Among 9 crystals of space group Cm, one with a formation energy of -0.3370 eV/atom, within 0.0400 eV/atom, is sought. Each candidate gets a separate rev-vdW-DF2 calculation in VASP.

The table lists the volume per atom for each candidate, taken from earlier calculations.

| candidate | volume per atom (Å³) |
|---|---|
| AlGa3Sb2P2 | 23.65 |
| ReMo2Se3S3 | 19.05 |
| MnBePCl | 19.35 |
| ZnSnO2 | 14.64 |
| Al2SeS | 23.76 |
| Sn8Se5S3 | 26.36 |
| GaSb3Te2SeS3 | 26.56 |
| ICl3F12 | 15.40 |
| MgZn3O4 | 12.17 |

Within crystals of space group Cm, earlier results indicate that the formation energy is mostly higher where the volume per atom is larger. This guides which candidate comes next.

The first run, on MgZn3O4, yields -1.5349 eV/atom.

Since the result lies below the target, Al2SeS comes next, with a larger volume per atom of 23.76 Å³. Its value is -0.8168 eV/atom.

A larger volume per atom should raise the result, so GaSb3Te2SeS3 (26.56 Å³) follows and gives -0.2758 eV/atom.

Linear estimate: a volume per atom of about 26.24 Å³. Nearest remaining candidate: Sn8Se5S3, at 26.36 Å³, giving -0.5164 eV/atom.

After four runs, the search stops without a result. The results and the search rule place the wanted volume per atom between 26.36 Å³ and 26.56 Å³. None of the untried candidates lies in this interval. The nearest value came from GaSb3Te2SeS3: -0.2758 eV/atom.